Target: a maximum atomic spin moment of 1.334 μB within 0.060 μB, among 10 crystals that contain carbon. Each candidate was calculated individually with LDA using Quantum ESPRESSO. For each candidate, the density of states near the Fermi level is available from earlier calculations and is given in the following table.

```json
[
  {"candidate": "NbVC2", "structure": "P-6m2", "DOS within 0.2 eV of the Fermi level (states/eV per atom)": 0.930},
  {"candidate": "AuRuC2O6", "structure": "R-3", "DOS within 0.2 eV of the Fermi level (states/eV per atom)": 0.521},
  {"candidate": "TiRuCN", "structure": "P4/mmm", "DOS within 0.2 eV of the Fermi level (states/eV per atom)": 0.848},
  {"candidate": "MnAuC2O6", "structure": "R-3", "DOS within 0.2 eV of the Fermi level (states/eV per atom)": 0.396},
  {"candidate": "VAuC2O6", "structure": "R-3", "DOS within 0.2 eV of the Fermi level (states/eV per atom)": 0.521},
  {"candidate": "AlFe3C", "structure": "Pm-3m", "DOS within 0.2 eV of the Fermi level (states/eV per atom)": 1.091},
  {"candidate": "VC", "structure": "WC type", "DOS within 0.2 eV of the Fermi level (states/eV per atom)": 1.104},
  {"candidate": "TaCrC2", "structure": "P4/mmm", "DOS within 0.2 eV of the Fermi level (states/eV per atom)": 0.783},
  {"candidate": "MnPd3B2C2", "structure": "P-6m2", "DOS within 0.2 eV of the Fermi level (states/eV per atom)": 0.358},
  {"candidate": "TiCrCN", "structure": "P4/mmm", "DOS within 0.2 eV of the Fermi level (states/eV per atom)": 0.786}
]
```

The choice of candidates relied on earlier results for crystals that contain carbon, in which the maximum atomic spin moment is mostly smaller where the density of states near the Fermi level is higher. The search starts with NbVC2, which gives 0.002 μB. This is below the target, so a crystal with a lower density of states near the Fermi level was chosen next: AuRuC2O6, whose density of states near the Fermi level is 0.521 states/eV per atom. It gives 0.475 μB. Since the value falls short of the target, MnPd3B2C2 was taken next because of its lower density of states near the Fermi level of 0.358 states/eV per atom. The result is 1.373 μB. The result matches the target of 1.334 μB within the tolerance, so this is the crystal sought.